Si2Ge (P-3m1): strain along [1-100] under uniaxial stress required for a target mean nearest-neighbour distance

Search over the strain along [1-100] under uniaxial stress for Si2Ge (P-3m1), target mean nearest-neighbour distance 2.3636 Å, tolerance 0.0009 Å. Method Tersoff, program LAMMPS 22 Jul 2025. Only the following settings are open for runs: -2.4, -1.2, 0, +1.2 and +2.4 %.

Initial setting 0 %. Result: 2.3654 Å.

So far the value is too high. The next run uses −1.2 %, chosen because stretching a crystal usually moves its atoms apart. It gives 2.3607 Å. Between −1.2 % and 0 % there is no further setting, and the target 2.3636 Å lies between their results without either being within tolerance. Nearest result: 2.3654 Å, from 0 %. Estimated crossing by straight line: about −0.5 %.